Among 10 point defects in crystals that contain lithium, we search for one whose substitution energy equals 3.090 eV to within 0.200 eV. Each candidate is calculated in turn with r2SCAN in VASP. For each candidate, the table below lists the change in volume per atom obtained in earlier calculations.

| candidate | crystal structure | defect | change in volume (%) |
|---|---|---|---|
| LiSc2Pt | Heusler | Ti-doped, cell of 32 atoms | -0.901 |
| Li2InNi | F-43m | Zn-doped, cell of 32 atoms | -0.366 |
| Li2CdPb | Heusler | Al-doped, cell of 32 atoms | -0.790 |
| LiBr | wurtzite | Ag-doped, cell of 36 atoms | 1.203 |
| LiNbO3 | R-3 | Se-doped, cell of 40 atoms | 6.783 |
| Li2AgSn | F-43m | Mg-doped, cell of 32 atoms | 1.331 |
| LiSb | P4/mmm | Ga-doped, cell of 32 atoms | 1.327 |
| LiInO2 | I4_1/amd | Zn-doped, cell of 32 atoms | 1.631 |
| Li4Mg3Cd | R-3m | Zn-doped, cell of 32 atoms | -2.232 |
| Li2TaSbO6 | R3 | Mo-doped, cell of 40 atoms | -0.344 |

The choice of candidates is guided by earlier results for point defects in crystals that contain lithium, in which a larger change in volume per atom usually came with a higher substitution energy. The search starts with Zn-doped Li2InNi, whose substitution energy is found to be -0.331 eV. Being below the target, this result leads us to Zn-doped LiInO2, which has a larger change in volume per atom of 1.631 %. The calculation returns 2.860 eV. Since the value is too low, we move to a crystal with a larger change in volume per atom, namely Se-doped LiNbO3 at 6.783 %. Its result is 4.526 eV. After three runs, the search closes without finding the crystal it was looking for. Judging from the results and the guiding rule, that crystal should have a change in volume per atom somewhere between 1.631 % and 6.783 %, yet no remaining candidate lies in this interval. The nearest value obtained was 2.860 eV, for Zn-doped LiInO2.